Which of 11 crystals that contain boron has a density of 3.274 g/cm³, within 0.200 g/cm³? The density is calculated for one candidate at a time with r2SCAN in GPAW 26.7.0.

Known values of mean atomic mass for the candidates are as follows.

```
candidate  structure  mean atomic mass (u)
OsB2            Pmmn                 70.62
ScZrBC2         Cmcm                 34.20
In3BP2N2       P-4m2                 55.65
InBC           P-6m2                 45.88
AlB2          P6/mmm                 16.20
TiBN2Cl        I-4m2                 24.43
B2AsN         Pmn2_1                 27.64
SrAl2B2S7        R32                 32.30
RuB2            Pmmn                 40.90
RuB2        P6_3/mmc                 40.90
LaPd3B         Pm-3m                 93.80
```

Among crystals that contain boron, a higher mean atomic mass has mostly gone with a higher density in earlier results. The choice of candidates follows this rule.

1. For InBC, the first candidate, the density comes out as 6.225 g/cm³.
2. To lower the result, TiBN2Cl, with a lower mean atomic mass of 24.43 u, is calculated next: 3.369 g/cm³.

The search ends here, as this crystal fulfils the requirement.